Search for the pressure that gives Hf3C2 (P6_3/mmc) the wanted lattice parameter c

The aim is to find the pressure at which Hf3C2 (P6_3/mmc) has a lattice parameter c of 16.18 Å (within 0.01 Å), using PBEsol calculations carried out with CP2K. At 0, 1.5, 3 and 6 GPa, and at no other setting, runs could be performed.

At 0 GPa, the initial value is 16.25 Å.
The value obtained so far is too high. Since pressure usually shortens the lattice parameters, the next run uses 1.5 GPa, which gives 16.19 Å.
Since this is within the tolerance, no further runs are needed, and the search is complete after two runs.